Calculations with AM05 in VASP show at which biaxial strain in the (110) plane the minimum direct gap of SiC (zinc blende) comes to 4.380 eV, within 0.010 eV. The available settings are 0, +0.5, +1 and +1.5 %. No others can be used.

We start at 0 %. The result is 4.448 eV. The search started from an extreme setting. That run gave a value that was too high. All remaining settings therefore lie on one side. The next choice was +0.5 %, which gave 4.376 eV.

This meets the target of 4.380 eV within the tolerance. The search ends after two runs. Between the runs, the value should equal 4.380 eV at about +0.472 %.